Finding the share of Zn replaced by Ag at which LiZn3 (P6_3/mmc) reaches a target lattice parameter a

Here the task is to tune the share of Zn replaced by Ag until the lattice parameter a of LiZn3 (P6_3/mmc) is 5.418 Å, within 0.001 Å. The runs are done with PBEsol in GPAW. The available runs cover 0, 5.56, 8.33 and 16.67 %, and no other settings.

We start at 0 % and get 5.405 Å. Our first run sat at the end of the range of settings, and its value came out too low. Only settings on one side remain, so we try 5.56 % next, which gives 5.418 Å. This is within the tolerance, so the search ends here.